We search 9 crystals of space group R-3m for a minimum direct gap of 7.757 eV, within 0.200 eV. The calculations use HSE06@PBE in GPAW 26.7.0. One candidate is done at a time. The geometries come from an earlier relaxation with PBE. The mean atomic mass of each candidate is already known:

```
candidate  mean atomic mass (u)
Pb2TeSe                     155
LiBiO2                       62
NaBiO2                       66
RbNaF2                       37
KBiO2                        70
RbLuSe2                     105
LiAlO2                       16
GaP                          50
AgHF2                        37
```

For crystals of space group R-3m, a higher mean atomic mass mostly goes with a smaller minimum direct gap. We use this to pick the next candidate.

First candidate: NaBiO2, giving 2.819 eV. Since the result is too low, the next candidate has a lower mean atomic mass. This is LiAlO2, with 16 u. Its result: 8.042 eV. Since the result is too high, the next candidate has a higher mean atomic mass. This is RbNaF2, with 37 u. Its result: 7.677 eV. That is close enough to 7.757 eV. This crystal is the answer.